This section searches 13 crystals of space group Pmm2 for a crystal with a maximum zone-centre phonon frequency without LO shift of 788 cm⁻¹, to within 30 cm⁻¹. Each candidate in turn is calculated in UPET with PET-OMat-S. As a starting point, the mean nearest-neighbour distance of each candidate is taken from earlier calculations and shown in the table.

| candidate | mean nearest-neighbour distance (Å) |
|---|---|
| Co2Ni3PdRu2 | 2.5478 |
| MgTi2PbO6 | 1.9423 |
| CdHgTeSe | 2.7570 |
| Li2AsH2Cl | 1.9567 |
| Fe3Ni5 | 2.4806 |
| Al4SbAsP2 | 2.4531 |
| YHf2Ta | 3.0454 |
| AgPtMo2 | 2.7447 |
| ZrTa3Si4 | 2.6696 |
| Ba2NbFeO6 | 2.1634 |
| Mn4Fe3CoPt4 | 2.6095 |
| Si5Pb3 | 2.5038 |
| NbFePb2O6 | 2.0146 |

For crystals of space group Pmm2, earlier results link a larger mean nearest-neighbour distance to a lower maximum zone-centre phonon frequency without LO shift in most cases. The choice of the next candidate follows this rule.

1. For Al4SbAsP2, the first candidate, the calculation gives 390 cm⁻¹.
2. Below the target as it is, this result calls for a crystal with a smaller mean nearest-neighbour distance. The choice falls on Ba2NbFeO6, with 2.1634 Å, which gives 662 cm⁻¹.
3. Fitting a straight line to the last two results gives about 2.0292 Å as the mean nearest-neighbour distance for the target. With 2.0146 Å, NbFePb2O6 is the nearest candidate left, and it comes out at 777 cm⁻¹.

Since this falls within the tolerance, the search is complete and this crystal is the answer.